Finding the share of Ir replaced by Co that gives IrSi (Pnma) the wanted formation energy

At which share of Ir replaced by Co does the formation energy of IrSi (Pnma) come to −0.6223 eV/atom, within 0.0060 eV/atom? Calculations with PBEsol in VASP 6.6.1 answer this. For this exercise, the available settings are limited to 0, 25, 50 and 100 %.

We start at 0 % and obtain −0.7345 eV/atom. Since the starting setting was an extreme one and its result came out too low, the search can only move in one direction. Trying 50 % gives −0.6639 eV/atom. The last two runs, joined by a straight line, point to about 79 %. At 100 %, the nearest setting available, the result is −0.6238 eV/atom. That is close enough to −0.6223 eV/atom to lie within the tolerance, so the search stops after three runs.

For reference, here are the runs just described, listed in the order in which they were done.

```
share replaced (%)  formation energy (eV/atom)
0                                      −0.7345
50                                     −0.6639
100                                    −0.6238
```